**The lattice parameter c of TiTa2NbRu4 (Cmmm) as a function of pressure**

The aim here is to find the pressure that gives TiTa2NbRu4 (Cmmm) a lattice parameter c of 4.268 Å, within 0.004 Å. I ran the calculations with PBE in VASP. Runs can be done at 0, 4, 8 and 16 GPa and at no other setting.

At 0 GPa, the first run gave 4.349 Å. The value so far is too high. Since pressure usually shortens the lattice parameters, I moved to 4 GPa, which gave 4.326 Å.

A linear estimate from the last two runs points to about 14.1 GPa. I used 16 GPa, the closest available setting, and it gave 4.267 Å. Since this lies within the tolerance, no further runs were needed. The search took three runs in total.